**Selecting from films with (111) faces by work function**

The task is to find, among 13 films with (111) faces, a crystal whose work function is 4.728 eV, within 0.060 eV. Each candidate is calculated in turn with r2SCAN as implemented in VASP.

Values of the mean nearest-neighbour distance are already available for all candidates from earlier calculations and are summarized in the following table.

```
candidate	crystal structure	film	mean nearest-neighbour distance (Å)
TaRu3(111)	Cu3Au type	6.7 Å	2.6648
Th3Na(111)	Cu3Au type	8.6 Å	3.4495
Pd3Sn(111)	Cu3Au type	11.5 Å	2.8037
Ru(111)	fcc	10.9 Å	2.6027
MgAg3(111)	Cu3Au type	7.1 Å	2.9057
ThTl3(111)	Cu3Au type	5.5 Å	3.1189
Pd(111)	fcc	17.9 Å	2.7603
CuAu3(111)	Cu3Au type	11.5 Å	2.7806
Ni3Ge(111)	Cu3Au type	10.2 Å	2.4725
YGa3(111)	Cu3Au type	14.6 Å	2.9167
TiAl3(111)	Cu3Au type	9.1 Å	2.7257
Ni2Si(111)	antifluorite	15.2 Å	2.2588
Al2Cu(111)	antifluorite	16.5 Å	2.4675
```

Earlier results for films with (111) faces show a tendency for the work function to be smaller when the mean nearest-neighbour distance is larger. This is used to guide the selection. A first calculation for Pd(111) yields 5.256 eV. Because this is too high, the search moves to YGa3(111), a crystal with a larger mean nearest-neighbour distance of 2.9167 Å. Its result is 4.042 eV. A straight line through the last two results puts the target at a mean nearest-neighbour distance of about 2.8283 Å. Of the crystals left, Pd3Sn(111) comes nearest, with 2.8037 Å, and gives 4.702 eV. This crystal matches the target of 4.728 eV within the tolerance and is the one that was looked for.